Screening crystals that contain zirconium for a chosen minimum direct gap

I searched 11 crystals that contain zirconium for one with a minimum direct gap of 2.20 eV, allowing 0.08 eV either way. The minimum direct gap of each candidate came from a separate PBE calculation in VASP. From earlier calculations, the formation energy of each candidate is already known:

| candidate | formation energy (eV/atom) |
|---|---|
| Zr2TiSnO8 (I-42m) | -2.8090 |
| ZrTiO4 (P2/c) | -3.2391 |
| ZrHfSn2O6 (P4/mmm) | -2.3936 |
| SrZrTiPbO6 (Pm) | -2.8133 |
| ZrHfO4 (P4/nbm) | -3.4545 |
| K2MgZrO4 (F-43m) | -2.3303 |
| Zr3GeO8 (Pmmm) | -2.8944 |
| ZrHfO4 (R-3m) | -3.4338 |
| ZrTi2GeO8 (I-4m2) | -2.5334 |
| Sr7CaZr8O24 (Pm-3m) | -3.2585 |
| BaZrSnPbO6 (F-43m) | -2.3475 |

For crystals that contain zirconium, earlier results suggest a trend: the formation energy and the minimum direct gap tend to move in opposite directions, so those with a higher formation energy mostly have a smaller minimum direct gap. This guides which one to pick.

The search begins with SrZrTiPbO6. Its minimum direct gap is 2.87 eV. Too high, so the next choice is a crystal whose formation energy is higher. That is ZrHfSn2O6, at -2.3936 eV/atom, and it comes out at 1.79 eV. Drawing a straight line through the last two points, the target should lie near a formation energy of -2.5529 eV/atom. The closest remaining candidate is ZrTi2GeO8 at -2.5334 eV/atom, which gives 1.71 eV. The result for ZrTi2GeO8 moved away from the target, against the rule of thumb, so the formation energy is not all that counts. The search goes on. Since the value falls short, the next candidate is Zr2TiSnO8, whose formation energy of -2.8090 eV/atom is lower. The result is 2.15 eV. That is close enough to 2.20 eV, so the search stops with this crystal.